# A maximum atomic spin moment to order: choosing from crystals that contain silicon

Among 10 crystals that contain silicon, I looked for a maximum atomic spin moment of 2.6 μB to within 0.2 μB, calculating one candidate at a time with PBE+U in VASP 6.6.1.

Earlier calculations already give the volume per atom of each candidate, and I have collected them in the table below.

```
candidate    structure  volume per atom (Å³)
Mg3MnSi2O8      P2_1/c                  11.0
LaGdSiP9        P2_1/m                  21.3
Gd3Pd4Si4         Immm                  18.4
TlFeSiO4         P2_13                  18.2
K4MnSi2O7          P-1                  17.8
CaCr2Si2O8       P-3c1                  14.1
MnAg2SiO4       Pmn2_1                  14.0
GdV6Si2Ge4      P6/mmm                  15.4
SrCo2Si2O7      Pmn2_1                  13.7
Gd2Co2NiSi5       C2/c                  15.2
```

In earlier results for crystals that contain silicon, a larger volume per atom is mostly paired with a larger maximum atomic spin moment. I used that pattern to decide which candidate to try.

The first candidate is K4MnSi2O7, and its maximum atomic spin moment comes out as 4.6 μB.

The result is above the target, so I picked CaCr2Si2O8, whose volume per atom is smaller at 14.1 Å³. It gives 2.9 μB.

Drawing a straight line through the last two results, I expect the target near a volume per atom of 13.4 Å³. The closest candidate left is SrCo2Si2O7, at 13.7 Å³, which gives 2.7 μB.

This is the crystal I was looking for, and the search ends after three runs.